This entry determines, by PBEsol calculations in VASP 6.6.1, the pressure at which Ge3SnTe4 (Pmmm) attains a lattice parameter a of 4.2339 Å within 0.0020 Å. Only the settings 0, 0.5, 1 and 2 GPa are open to calculation.

At 2 GPa the result is 4.1895 Å. Because pressure usually shortens the lattice parameters, a value that is too low tells me which side to search. I choose 1 GPa and obtain 4.2119 Å.

A linear estimate from the last two runs puts the target near 0.02 GPa. I run at 0 GPa, the closest available setting, and get 4.2345 Å. This is within the tolerance, so I stop here.